# A search over crystals that contain lanthanum for a given formation energy

Calculations with PBE in VASP 6.6.1 are used to identify which of 13 crystals that contain lanthanum has a formation energy of -2.64 eV/atom, to within 0.10 eV/atom. They are done one candidate at a time.

For each candidate, the mean nearest-neighbour distance has already been calculated. These values are collected in the following table.

```
candidate   structure  mean nearest-neighbour distance (Å)
La7Pd3         P6_3mc                                 3.00
LaAl3Ag          I4mm                                 2.71
LaAuSi         I4_1md                                 2.76
La2YGaO6          R-3                                 2.12
LaGa2BiO6          R3                                 2.07
LaAl2SbO6         R32                                 2.01
LaCrSbO        P4/nmm                                 2.53
BaLa3Sb3S       P-6m2                                 3.06
LaScSi2O7          C2                                 1.75
La2InCu2       P4/mbm                                 2.88
La2YAlO6        P-6m2                                 2.12
LiLa2NiSb4      P-4m2                                 2.93
La2CdSe4        I-42d                                 2.87
```

In earlier results for crystals that contain lanthanum, the mean nearest-neighbour distance and the formation energy mostly rise together: a larger mean nearest-neighbour distance goes with a higher formation energy. This is used to select the next candidate.

We begin with LaGa2BiO6, which gives -2.07 eV/atom.

Since the value lies above the target, LaScSi2O7 follows, with its smaller mean nearest-neighbour distance of 1.75 Å. It yields -3.19 eV/atom.

A straight line through the last two results puts the target at a mean nearest-neighbour distance of about 1.91 Å. Of the remaining candidates, LaAl2SbO6 comes nearest (2.01 Å), and it gives -2.63 eV/atom.

With this value the target of -2.64 eV/atom is met within the tolerance, and this crystal is taken as the one sought.